I wanted to know at which share of N replaced by P the volume per atom of GaN (zinc blende) reaches 11.586 Å³, within 0.400 Å³. I answered this with calculations using PET-OMAD-S in UPET. The answer has to come from runs at 0, 25, 50, 75 and 100 %, as I cannot run at any other setting.

At 100 %, the first run gives 20.102 Å³.

The first run was at an extreme setting and gave a value that was too high. Only settings on one side of it remain, so I continued with 75 %, which gives 17.599 Å³.

Taking the last two runs and joining them by a straight line gives about 15 % for the target. Running 25 %, the closest available, gives 13.339 Å³.

Drawing a straight line through the last two points puts the target at about 4 %. At 0 %, the closest available setting, the result is 11.384 Å³.

I accepted this value, since it lies within the tolerance, and made no further runs.